Screening crystals of the CdI2 type for a given bulk modulus

Which of the 10 crystals of the CdI2 type has a bulk modulus within 2.00 GPa of 24.01 GPa? I calculated the candidates in turn with LDA, using SIESTA 5.4.2. From earlier calculations, the formation energy is already available for all candidates:

| candidate | formation energy (eV/atom) |
|---|---|
| HfTe2 | -0.8214 |
| RuSe2 | -0.1731 |
| WS2 | -0.8140 |
| MgCl2 | -2.1594 |
| PtS2 | -0.7013 |
| MgBr2 | -1.8876 |
| NaGe2 | -0.0503 |
| PtTe2 | -0.3239 |
| PtSe2 | -0.3657 |
| MgI2 | -1.5174 |

Earlier results for crystals of the CdI2 type show that those with a higher formation energy mostly also have a higher bulk modulus, and this is used to guide the choice of candidates.

The calculation for PtTe2, the first candidate, gives 72.65 GPa. The value is too high. Moving to a lower formation energy, the next candidate was MgBr2, with -1.8876 eV/atom, and it gave 24.86 GPa. With this result, the crystal sought has been found, after two runs.